Calculations with PET-OMat-S in UPET 0.3.1, done one candidate at a time, were used to find which of 14 crystals that contain oxygen has a volume per atom of 11.92 Å³, within 0.20 Å³.

The table lists the candidates and their mean atomic mass, which is known in advance.

```
candidate	structure	mean atomic mass (u)
Li3Fe3PdO8	R-3m	28.18
Li2VAlO4	Pmmn	19.48
Sc2O3	P-3m1	27.58
Cr3TeO8	Pm	34.30
ZnCdSiGeO6	R3	37.45
NdO	P6_3/mmc	80.12
VBi2AsO8	I-4	55.98
Ni4SiGeO8	F-43m	33.11
CdTiO3	R3c	41.65
Ba2ScTaO6	Fm-3m	59.66
BaSrZrHfO6	P4mm	59.07
MnHO2	Cmcm	21.99
Ti3SnO8	C222	32.53
AlGaO3	R-3	28.94
```

In crystals that contain oxygen, the mean atomic mass and volume per atom have mostly moved together in earlier results: a higher mean atomic mass, a larger volume per atom. That is used to pick the next candidate.

I started with Ba2ScTaO6. Result: 14.37 Å³. That is above target. Next is CdTiO3, with a lower mean atomic mass of 41.65 u. Result: 11.80 Å³. That is close enough to 11.92 Å³ to be within the tolerance, so this crystal is the one sought.